Which strain along [0001] under uniaxial stress gives ZrMoN2 (P-6m2) a density of states near the Fermi level of 0.463 states/eV per atom, within 0.008 states/eV per atom? Runs with revPBE in GPAW settle it. The search is limited to -1.2, 0, +1.2 and +2.4 %, as runs at other settings are not possible.

First run: 0 %, result 0.589 states/eV per atom. The value is above the target. With one run the direction is unknown, so a second run follows at −1.2 %. It gives 0.622 states/eV per atom.

The last step moved away from the target, so the search turns to +2.4 % on the other side. It gives 0.468 states/eV per atom. Close enough to the target. Search finished after three runs.